**A chosen volume per atom sought among crystals of space group Pmm2**

It was to be found which of 13 crystals of space group Pmm2 reaches a volume per atom of 24.274 Å³, within 0.600 Å³. For this, the candidates were calculated one at a time with GFN1-xTB, using tblite 0.8.0.

Below, each candidate is given with its mean atomic mass, which was known in advance.

| candidate | mean atomic mass (u) |
|---|---|
| NbW2MoS8 | 67.8 |
| SiGe2Sn | 73.0 |
| B4P3N | 18.8 |
| B4BiAsP2 | 48.6 |
| AlGa3As3N | 59.4 |
| AlGa5As6 | 68.8 |
| TaW2MoS8 | 75.1 |
| Ga5InAs6 | 76.1 |
| Al3InAs2P2 | 50.9 |
| HfTi3C2N2 | 46.8 |
| B4AsN3 | 20.0 |
| SiGeSn2 | 84.5 |
| Si5Sn3 | 62.1 |

In the search, use was made of earlier results for crystals of space group Pmm2, which show that a larger volume per atom is mostly found together with a higher mean atomic mass.

The first calculation was done for TaW2MoS8 and gave a volume per atom of 16.977 Å³.

Too low a result was obtained, and the next candidate, SiGeSn2, was picked for its higher mean atomic mass of 84.5 u. Its result is 27.625 Å³.

The last two results, joined by a straight line, reach the target at a mean atomic mass of about 81.5 u. The candidate nearest to this, Ga5InAs6 (76.1 u), gave 24.160 Å³.

This crystal is therefore the one that was looked for, and the search was ended there.